The objective is a lattice parameter a of 4.98 Å for PtSnS4 (P2/m), to within 0.03 Å, by adjusting the pressure. Each run is a PET-OMat-S+D3(BJ) calculation in UPET. Only the following settings can be evaluated: 0, 1, 2 and 4 GPa.

At 4 GPa, the initial run gives 4.91 Å.

The value so far is too low. Since pressure usually shortens the lattice parameters, the next run uses 1 GPa, which gives 5.13 Å.

The target lies between the results at 1 GPa and 4 GPa, so the next run is made at 2 GPa, between the two. It gives 5.04 Å.

The search ends without a setting that satisfies the tolerance. Between the adjacent settings 2 GPa and 4 GPa the result crosses 4.98 Å, but neither value is close enough. Of the two, 2 GPa comes closest with 5.04 Å. Interpolating linearly, the target would be reached at about 2.9 GPa.